At which strain along [11-20] under uniaxial stress does the mean nearest-neighbour distance of Zr3O (P6_322) come to 2.2452 Å, within 0.0009 Å? This is determined with PBEsol in VASP. No settings other than -1.5, -1, -0.5 and 0 % were considered in the runs.

A first run at 0 % gives 2.2514 Å.

It is known that stretching a crystal usually moves its atoms apart. As the current value is too high, -0.5 % is run next and gives 2.2469 Å.

The last step went the right way but not far enough, so -1 %, further on, is tried next. It gives 2.2425 Å.

The results for the neighbouring settings -1 % and -0.5 % bracket the target of 2.2452 Å, and no setting in between is available. Neither is within the tolerance. -0.5 % is closest, with 2.2469 Å. By linear interpolation the target corresponds to about -0.69 %.

Each run described above is listed in the table, in order of execution.

```
strain (%)  mean nearest-neighbour distance (Å)
0                                        2.2514
-0.5                                     2.2469
-1                                       2.2425
```